This part of the report searches 9 crystals of two elements for one with a minimum optical phonon frequency of 55.0 cm⁻¹, within 4.0 cm⁻¹, and the minimum optical phonon frequency of each candidate is calculated in turn with PBE+D3(BJ) in Quantum ESPRESSO. The volume per atom of each candidate is already known from earlier calculations and is listed in the table below.

| candidate | volume per atom (Å³) |
|---|---|
| MgBr2 (CdI2 type) | 26.4 |
| HgF2 (fluorite) | 14.7 |
| PbI2 (CdI2 type) | 41.5 |
| SnF4 (I4/mmm) | 13.9 |
| SnS2 (P6_3mc) | 22.5 |
| CuBr (P4/nmm) | 20.7 |
| CdBr2 (P6_3mc) | 29.0 |
| ZnCl2 (R-3m) | 21.2 |
| InTe (P6_3/mmc) | 35.2 |

For crystals of two elements, earlier results indicate that a larger volume per atom usually goes together with a lower minimum optical phonon frequency. This helped in deciding which candidate to try.

1. I started with ZnCl2, and its minimum optical phonon frequency comes out as 121.3 cm⁻¹.
2. Because the last result is too high, CdBr2 was taken next, as its volume per atom of 29.0 Å³ is larger, and the calculation gives 20.3 cm⁻¹.
3. Drawing a straight line through the last two results, the target would be reached at a volume per atom of about 26.3 Å³, so the nearest remaining candidate, MgBr2 (26.4 Å³), was calculated next and gives 94.0 cm⁻¹.

This brings the search to an end without a result. The computed values and the rule behind the search point to a volume per atom from 26.4 Å³ to 29.0 Å³ for the crystal we want, and the list of untried candidates contains nothing in that window. The closest we came was CdBr2, at 20.3 cm⁻¹.